Which of 12 crystals that contain zinc has a band gap of 0.97 eV, within 0.10 eV? The band gap is calculated for one candidate at a time with r2SCANh in VASP 6.6.1. Before these calculations, the structures were relaxed with a different method, r2SCAN. The table below gives the mean atomic mass of every candidate, which is known in advance.

| candidate | mean atomic mass (u) |
|---|---|
| Mg2Zn2TeS3 (P3m1) | 50 |
| Mg2Zn3Cd2HgTe8 (Cm) | 106 |
| Zn2Sn2SbAsP2 (P1) | 78 |
| ZnS (R3m) | 49 |
| Zn2Sn2SbAs3 (C2) | 89 |
| Zn2Cd2TeS3 (P3m1) | 72 |
| Mg2ZnCdO4 (R-3m) | 36 |
| LiZnSb (P6_3mc) | 65 |
| Mg2ZnCd2Hg3Te8 (Cm) | 123 |
| Zn2CdHg3Te3S3 (Cm) | 110 |
| ZnGeO3 (R3c) | 37 |
| Zn5Se2S3 (R3m) | 58 |

In earlier results for crystals that contain zinc, mean atomic mass and band gap have mostly moved in opposite directions, a higher mean atomic mass going with a smaller band gap. This helps decide which candidate to try. The calculation for Mg2ZnCdO4, the first candidate, gives 3.26 eV. Since the value is too high, the search turns to a higher mean atomic mass, choosing Zn2Sn2SbAs3 (89 u). It gives 0.59 eV. On a straight line through the two latest results, the target corresponds to a mean atomic mass near 81 u. Next is Zn2Sn2SbAsP2, the closest of those left at 78 u. It gives 0.98 eV. At 0.98 eV, Zn2Sn2SbAsP2 meets the target, and the search is complete after three runs.